The target is a density of 5.196 g/cm³ for ZnSe (zinc blende), with a tolerance of 0.008 g/cm³. The setting varied is the biaxial strain in the (001) plane. Each run uses AM05 in SIESTA 5.4.2. Only the settings -2, -1, 0, +1 and +2 % were available for the runs.

The starting point is 0 %. It gives 5.178 g/cm³. The result so far is too low. It is known that stretching a crystal usually lowers its density. The next run therefore uses −1 %. It gives 5.219 g/cm³. No setting meets the target of 5.196 g/cm³. The neighbouring settings −1 % and 0 % give results on either side of it, but neither lies within the tolerance. The closer of the two is 0 %, with 5.178 g/cm³. A straight line between the two results reaches the target at about −0.4 %.